## Identifying a crystal with a prescribed elastic constant C44 among crystals of the WC type

The goal was to identify which of 12 crystals of the WC type has an elastic constant C44 of 38 GPa to within 9 GPa. For this purpose, the elastic constant C44 was calculated with r2SCAN in VASP 6.6.1, one candidate after another. The following table gives, for each candidate, the mean nearest-neighbour distance known from earlier calculations.

\begin{tabular}{lr}
\hline
candidate & mean nearest-neighbour distance (Å) \\
\hline
ZrSe & 2.750 \\
TiN & 2.151 \\
VN & 2.058 \\
MoN & 2.181 \\
HfSe & 2.712 \\
CdPd & 2.814 \\
TiSe & 2.601 \\
WN & 2.189 \\
TaP & 2.533 \\
CdAg & 2.941 \\
CdAu & 2.895 \\
MoC & 2.196 \\
\hline
\end{tabular}

Earlier results for crystals of the WC type link a larger mean nearest-neighbour distance to a lower elastic constant C44 in most cases, and this tendency served as a guide in choosing among them.

The initial calculation, for MoC, gives 261 GPa. As the value lies above the target, the search continued with CdAg, which has a larger mean nearest-neighbour distance of 2.941 Å and gives 31 GPa. Its value matches the target of 38 GPa within the tolerance, so this is the crystal that was sought.